Which biaxial strain in the (001) plane brings the volume per atom of AlGa3As2P2 (Pm) to 21.950 Å³? We accept anything within 0.050 Å³. To find out, we run PBE in VASP. Nothing between the listed points is computed. The available settings are -1.6, -0.8, 0, +0.8 and +1.6 %.

The first run is at 0 %. It gives 22.210 Å³. The value came out too high. What we know is that stretching a crystal usually gives it more volume. So -1.6 % is the sensible next step. It gives 21.699 Å³. The last two runs define a straight line. That line reaches the target around -0.81 %. So we go to -0.8 %, which gives 21.951 Å³. This is close enough to 21.950 Å³. We are done, after three runs.